**Matching a wanted maximum zone-centre phonon frequency without LO shift within crystals of space group C2/m**

The task is to find a maximum zone-centre phonon frequency without LO shift of 162.12 cm⁻¹, within 20.00 cm⁻¹, among 15 crystals of space group C2/m. Candidates are calculated one at a time using PET-OMat-S in UPET 0.3.1. Earlier calculations already provide the mean nearest-neighbour distance for every candidate, listed here.

| candidate | mean nearest-neighbour distance (Å) |
|---|---|
| Hf5SnN6 | 2.225 |
| Ni3P2Cl2 | 2.289 |
| Nb2Mo3 | 2.762 |
| Fe3Ni5Pt2 | 2.468 |
| Co2NiS4 | 2.245 |
| Y5InN6 | 2.421 |
| Ti3Cr2N5 | 2.041 |
| ScTaPb2O6 | 2.143 |
| Li2VGaO4 | 2.060 |
| Sn6Se5S | 2.978 |
| Na2TaNbN4 | 2.220 |
| ZrTi2CrC4 | 2.144 |
| Mn2Fe2Co | 2.417 |
| PdIr4 | 2.704 |
| Na2VF6 | 1.957 |

In earlier results for crystals of space group C2/m, the mean nearest-neighbour distance and the maximum zone-centre phonon frequency without LO shift mostly moved in opposite directions, with a larger mean nearest-neighbour distance matching a lower maximum zone-centre phonon frequency without LO shift. This informs which candidate comes next.

Starting with Hf5SnN6, we obtain 510.79 cm⁻¹.

Since the value is above the target, we turn to Nb2Mo3, with a larger mean nearest-neighbour distance of 2.762 Å. It returns 242.92 cm⁻¹.

A linear estimate from the last two results gives a mean nearest-neighbour distance of about 2.924 Å. The closest remaining candidate is Sn6Se5S, at 2.978 Å, which yields 149.52 cm⁻¹.

With this, the crystal that was looked for is found.